# Formation energy among crystals that contain arsenic

Task: among 12 crystals that contain arsenic, find one with a formation energy of −1.17 eV/atom, within 0.09 eV/atom. Each candidate is calculated in turn with PBEsol in VASP. Known values of the mean atomic mass for all candidates:

```
candidate   structure  mean atomic mass (u)
Ga6As3P2N        P3m1                 59.92
Mg2AuAs       Heusler                 80.13
CuGeAsSe          R3m                 72.52
Ba2TaAsO6      P4/mmm                 62.65
Ca5As3H      P6_3/mcm                 47.35
In2BAsP2         P3m1                 62.89
AlGa2Sb2As       Imm2                 80.81
CaCo2As2       I4/mmm                 61.56
Al2In2AsN5        R3m                 42.86
Nb2AsPO8           Pc                 34.98
PbAsO3          Fm-3m                 66.02
AlGa2Sb4As      P-4m2                 91.05
```

Earlier results for crystals that contain arsenic show that a higher mean atomic mass mostly goes with a higher formation energy. We use this to choose. Start with AlGa2Sb2As. The result is −0.19 eV/atom. Too high. Next is Ba2TaAsO6, whose mean atomic mass is lower (62.65 u). The result is −2.60 eV/atom. A straight line through the last two results puts the target at a mean atomic mass of about 73.43 u. Of those left, CuGeAsSe comes nearest, with 72.52 u. It gives −0.13 eV/atom. Draw a straight line through the last two results. It meets the target at a mean atomic mass of about 68.36 u. So we try PbAsO3, whose mean atomic mass is 66.02 u. It gives −1.15 eV/atom. The result meets −1.17 eV/atom. This is the crystal we sought, found after four runs.